We look for a crystal among 8 crystals of three elements whose shear modulus is 60.72 GPa, to within 4.00 GPa. Each candidate is calculated in turn, using MACE-MPA-0 in MACE.

The mean nearest-neighbour distance of each candidate is known from earlier calculations. The values are listed below.

```
candidate,mean nearest-neighbour distance (Å)
FeCo3B4 (Cm),1.976
In4CoAu (R-3m),2.680
ZrInN2 (P4/mmm),2.328
Fe9Pd2Pt (P4/mmm),2.638
Sc3AlN4 (C2/m),2.174
TiMoB4 (Pmmm),1.961
TaNb4As5 (C2/m),2.593
HfGeO4 (I4_1/amd),1.822
```

The choice of candidates follows a trend seen in earlier results for crystals of three elements. In these, a larger mean nearest-neighbour distance usually comes with a lower shear modulus.

1. The calculation for TiMoB4 comes first. It yields 233.30 GPa.
2. The value is above the target. The next candidate needs a larger mean nearest-neighbour distance. In4CoAu has 2.680 Å and gives 28.02 GPa.
3. The target is estimated at a mean nearest-neighbour distance of about 2.565 Å by a straight line through the last two points, and TaNb4As5, with 2.593 Å, is the closest remaining choice. It gives 46.60 GPa.
4. The target is higher than this result. A candidate with a smaller mean nearest-neighbour distance is therefore chosen. ZrInN2, at 2.328 Å, gives 71.78 GPa.

The search does not find the wanted crystal. Its mean nearest-neighbour distance is expected between 2.328 Å and 2.593 Å, according to the results and the guiding rule. No untried candidate has a mean nearest-neighbour distance in that interval. The best result so far belongs to ZrInN2, with 71.78 GPa. This conclusion rests on four runs in total.